**Search among crystals that contain yttrium for a chosen band gap**

The question here is which of 11 crystals that contain yttrium has a band gap of 4.100 eV, within 0.200 eV. The band gap was calculated with AM05 in SIESTA, for one candidate at a time. The mean atomic mass of every candidate is known in advance and is listed below.

| candidate | mean atomic mass (u) |
|---|---|
| YSe (rock salt) | 83.9 |
| YP (rock salt) | 59.9 |
| YScAl2O6 (R32) | 28.4 |
| YHf2InO7 (C2) | 61.2 |
| LaYN2 (P4/mmm) | 64.0 |
| YCuO2 (P6_3/mmc) | 46.1 |
| YSn3 (Cu3Au type) | 111.3 |
| YScCu2 (P4/mmm) | 65.2 |
| YTaO4 (Cmmm) | 55.6 |
| YTaO4 (C2/m) | 55.6 |
| YScAl2O6 (R3) | 28.4 |

Among crystals that contain yttrium, a higher mean atomic mass mostly goes with a smaller band gap, according to earlier results. This guides which candidate to try next. A first calculation for LaYN2 gives 0.000 eV. Since the result is too low, we moved to a lower mean atomic mass and calculated YScAl2O6 (R32) (28.4 u), obtaining 4.062 eV. With this result, the crystal is identified after two runs.